# Finding the biaxial strain in the (110) plane that gives InP (zinc blende) the wanted minimum optical phonon frequency

Here we search for the biaxial strain in the (110) plane that gives InP (zinc blende) a minimum optical phonon frequency of 294.3 cm⁻¹, within 2.0 cm⁻¹. Each run is a calculation with r2SCAN in the unnamed plane-wave code. The available settings are -2, -1, +1 and +2 %, and runs can only be done at these values.

For a start, we try -1 %, which gives 299.7 cm⁻¹.

That is too high, and one run alone does not tell us which way to go, so we make a second run at +1 %. It gives 288.4 cm⁻¹. So the search ends without a match. The target, 294.3 cm⁻¹, lies between the results of the neighbouring settings -1 % and +1 %, and neither is close enough. Of the two, -1 % comes closest with 299.7 cm⁻¹. If we join the two results with a straight line, it crosses the target at about 0.0 %.